This section looks for the strain along [110] under uniaxial stress at which the transverse strain of CsRb3ICl3 (Pm-3m) comes to 0.576 % (to within 0.080 %). The calculations use SevenNet-l3i5 in SevenNet. The choice of settings is limited to -2, -1, +1 and +2 %, and no further values can be calculated.

Starting at +2 %, we obtain −0.917 %. The current value is too low. It is known that a crystal that is stretched in one direction usually shrinks across it, so the appropriate next step is +1 %, for which the value is −0.452 %. A linear estimate from the last two runs puts the target at roughly −1.2 %. We therefore run at −1 %, the closest available setting, and obtain 0.429 %. The last step helped but did not reach the target. The next run, further along at −2 %, gives 0.818 %. The target of 0.576 % lies between the results for −2 % and −1 %, which are neighbouring settings, yet neither result falls within the tolerance. The closer of the two is −1 %, with 0.429 %. A straight line between the two results reaches the target at about −1.4 %.